This search targets a volume per atom of 19.87 Å³ (within 1.00 Å³) among 13 crystals of space group P6/mmm. I calculate candidates one by one with PBE in the unnamed code. The mean atomic mass is already known for every candidate and is listed below.

| candidate | mean atomic mass (u) |
|---|---|
| Sc2B2Sb | 46.66 |
| NaSc2 | 37.63 |
| Si5Ge | 35.51 |
| RbHg | 143.03 |
| InSbTe3 | 123.88 |
| PdGe4 | 79.39 |
| BiH4 | 42.60 |
| Zn2BeS2O | 36.65 |
| LuSc2N3 | 51.15 |
| Y2Ir | 123.34 |
| Al2Ga | 41.23 |
| Cd | 112.41 |
| RbAu2 | 159.80 |

For crystals of space group P6/mmm, earlier results indicate that the volume per atom is mostly larger where the mean atomic mass is higher. This guides my choice.

InSbTe3 is calculated first and gives 40.50 Å³. With the result above the target, I move to LuSc2N3, whose mean atomic mass of 51.15 u is lower. The calculation gives 13.06 Å³. The last two results, joined by a straight line, place the target at a mean atomic mass of roughly 69.20 u. I take PdGe4, whose mean atomic mass of 79.39 u is closest, and obtain 19.82 Å³. This crystal matches the target of 19.87 Å³ within the tolerance, so it is the one I was looking for. The search took three runs.